Selection among crystals of space group P3 by shear modulus

This section searches 13 crystals of space group P3 for a shear modulus of 50.4 GPa within 6.0 GPa, calculating one candidate after another with PET-MAD-S 1.6 in UPET 0.3.1. Earlier calculations give the following values of volume per atom for the candidates.

```
candidate      volume per atom (Å³)
Y6AlGaCd2S14                   21.3
ZrHf2W3N6                      11.6
Si6GeSn3C2                     19.2
Si6Ge2Sn3C                     21.6
Ta3Nb3CN2                      13.6
MgZnCdHgS4                     23.4
TaNbCN                         11.8
Zr2HfW3N6                      11.7
Na3Sc3Ag6AsP5                  18.5
Ta3Nb3C2N                      13.7
Al2Ga3InAsN5                   13.1
Mg6TeSeS4                      24.9
CsRbNa2Be2F8                   16.9
```

Rule from earlier results, limited to crystals of space group P3: a larger volume per atom mostly goes with a lower shear modulus. This rule guides the choice. The first candidate is Mg6TeSeS4, with a shear modulus of 18.5 GPa. Too low. Next: Si6Ge2Sn3C, with a smaller volume per atom (21.6 Å³). Result: 49.1 GPa. The tolerance is met, and this crystal is the one looked for. The search took two runs.